Selecting from crystals of space group P2_1/m for a required band gap

Among 12 crystals of space group P2_1/m, we search for one whose band gap is 0.651 eV within 0.060 eV. The candidates are calculated one by one with LDA (VWN), using FLEUR. Structural relaxation was done beforehand with PBE+D3(BJ). Each candidate's mean atomic mass is already available and is shown in the table.

| candidate | mean atomic mass (u) |
|---|---|
| MgHgI4 | 122.08 |
| CaMgCd2Cl8 | 47.73 |
| HfSeS | 96.51 |
| BiSbS3 | 85.38 |
| MoTe2 | 117.05 |
| Mo2SeS3 | 61.18 |
| HfS3 | 68.67 |
| Sn2SeS3 | 68.76 |
| MoSnSe4 | 88.42 |
| Mo2TeS3 | 69.28 |
| PtSeS | 102.04 |
| BiSbSe3 | 113.53 |

In crystals of space group P2_1/m, as earlier results show, the band gap mostly decreases as the mean atomic mass becomes higher. This served as our guide in the search. For MoTe2, the first candidate, the calculated band gap is 0.000 eV. The last result falls short, so we go to PtSeS, where the mean atomic mass is lower (102.04 u). The calculation gives 0.000 eV. To bring the value up, we take BiSbS3, which has a lower mean atomic mass (85.38 u). This gives 0.371 eV. The next candidate is chosen with a straight line through the last two results, which meets the target at a mean atomic mass of about 72.81 u. This is closest to Mo2TeS3 (69.28 u), which gives 0.320 eV. Here the result for Mo2TeS3 went against the trend in mean atomic mass, moving away from the target. We take this into account and continue. Since the value is too low, the next choice is Mo2SeS3, with a lower mean atomic mass of 61.18 u. Its result is 0.621 eV. This is the crystal we were looking for, so the search ends here.